Consider GaAlAs2 (P3m1). Calculations with PBEsol in VASP 6.6.1 are used to find the thickness of a film with (11-20) faces at which its ionisation energy equals 5.640 eV, to within 0.020 eV. In this exercise the calculations can be carried out only at the settings 4, 6, 8 and 10 Å, so the answer must be chosen from among these values.

The first run, at 10 Å, gives 5.286 eV.

The first run sat at the very edge of the available settings, and its value came out too low. That leaves only one direction in which to move, so the next run uses 6 Å. The result is 5.401 eV.

Since the last step helped but fell short, we go on to 4 Å, which gives 5.653 eV.

This falls within the tolerance, and with it the search ends after three runs in all.

All of the runs described above appear in the following table, kept in their original order.

```
thickness (Å)  ionisation energy (eV)
10                              5.286
6                               5.401
4                               5.653
```